The search covers 14 crystals that contain selenium. Target: a maximum zone-centre phonon frequency without LO shift of 479 cm⁻¹, within 10 cm⁻¹. Each candidate is calculated in turn, with r2SCAN in the unnamed plane-wave code. Each candidate has a volume per atom from earlier calculations. These are listed below.

| candidate | volume per atom (Å³) |
|---|---|
| Ba2HfTiSe6 (Fm-3m) | 27.13 |
| ZnCd4Te3Se2 (R3m) | 31.26 |
| HgSe (P3_221) | 27.84 |
| Sr3SeS2 (P-3m1) | 28.64 |
| CuSeCN (P6_3mc) | 19.54 |
| ZrSe2 (I-42d) | 34.08 |
| ZnIn2Se4 (I-4) | 27.46 |
| Mg2ZnSe2S (I-4m2) | 23.87 |
| GePb3TeSe3 (Cm) | 30.36 |
| Zn4BeSe5 (I-4) | 21.50 |
| Ca3SiSe (Imma) | 30.93 |
| Hg3TeSeS (Imm2) | 30.22 |
| NbCu3Se4 (P-43m) | 22.70 |
| GaIn3Se4 (Cmmm) | 24.44 |

Earlier results cover crystals that contain selenium. In these, the maximum zone-centre phonon frequency without LO shift is mostly lower where the volume per atom is larger. The search uses this as a guide.

1. Candidate one is NbCu3Se4. Result: 316 cm⁻¹.
2. Too low. Zn4BeSe5, with a smaller volume per atom of 21.50 Å³, comes next. It yields 456 cm⁻¹.
3. The result is too low. Next is CuSeCN, with a smaller volume per atom (19.54 Å³). It gives 2194 cm⁻¹.

The search ends without a match. Based on the results so far and the rule that guided the search, the wanted crystal should have a volume per atom between 19.54 Å³ and 21.50 Å³. No untried candidate falls in that range. The closest result was that of Zn4BeSe5, at 456 cm⁻¹.